**Search for the pressure that gives Sr2HfSnO6 (P4/mmm) a target lattice parameter a**

The question is at which pressure the lattice parameter a of Sr2HfSnO6 (P4/mmm) reaches 4.132 Å, within 0.006 Å. Calculations with PBE in VASP answer it. No runs can be made at settings other than 0, 4, 8 and 16 GPa.

The search starts at 8 GPa. The result is 4.070 Å. The last result was too low. It follows from physics that pressure usually shortens the lattice parameters. The search accordingly proceeds to 0 GPa. The run gives 4.135 Å. The condition is fulfilled. No further runs are needed.